# Screening films that contain gallium for a target ionisation energy

I search 12 films that contain gallium for an ionisation energy of 5.53 eV, within 0.04 eV. Each candidate gets its own PBEsol calculation in Quantum ESPRESSO. Here is the band gap for each candidate, as known from earlier calculations.

| candidate | crystal structure | film | band gap (eV) |
|---|---|---|---|
| Ga4InP5(010) | Cm | 3.9 Å | 1.77 |
| Ga2InSbP2(11-20) | P3m1 | 8.1 Å | 0.82 |
| GaSb(110) | – | 9 Å, Sb at the surface | 0.50 |
| GaP(110) | zinc blende | 17.3 Å | 0.96 |
| GaAs(110) | zinc blende | 10.0 Å | 0.68 |
| Al2GaAsP2(010) | Imm2 | 7.8 Å | 1.07 |
| Ga3AsP2(11-20) | P3m1 | 7.8 Å | 1.04 |
| YGa2InN4(010) | – | 12 Å, Y at the surface | 0.72 |
| Al3Ga2SbAs4(11-20) | R3m | 4.1 Å | 1.60 |
| AlGaInP3(11-20) | P3m1 | 7.9 Å | 1.27 |
| GaCuS2(11-20) | P3m1 | 3.7 Å | 2.01 |
| ScGaIn2N4(11-20) | – | 7 Å, Ga at the surface | 1.38 |

For films that contain gallium, earlier results show the band gap and the ionisation energy mostly rising together. I use this to pick the next candidate.

First comes Al3Ga2SbAs4(11-20). Its ionisation energy is 5.38 eV. Too low, so I move to a larger band gap. Ga4InP5(010) has 1.77 eV and comes out at 5.54 eV. This lies within the tolerance, so the search ends with this crystal after two runs.